We search 13 crystals of space group Pm-3m for one with a mean nearest-neighbour distance of 3.2845 Å, give or take 0.0300 Å, running PW91 in SIESTA 5.4.2 for one candidate at a time.

The table below gives the mean atomic mass, known in advance, for each candidate.

```
candidate  mean atomic mass (u)
Na3ClO                       24
Sc3SnB                       53
Li12AgHg3                    50
Sb                          122
In                          115
Ca3GeN                       41
Ca3GeAs                      54
Sc3InB                       52
Na3BrO                       33
Sc3PbC                       71
Bi                          209
Ge                           73
SrCd3F8                      48
```

Among crystals of space group Pm-3m, a higher mean atomic mass mostly goes with a larger mean nearest-neighbour distance, according to earlier results. The search uses this to pick candidates.

We start with Na3BrO and get 2.5022 Å.

That is too low, so we move to a crystal with a higher mean atomic mass: Sb, at 122 u. It gives 3.1365 Å.

We need a higher value and turn to Bi, with a higher mean atomic mass of 209 u. It returns 3.2850 Å.

This crystal is the one the search looks for, so it stops here.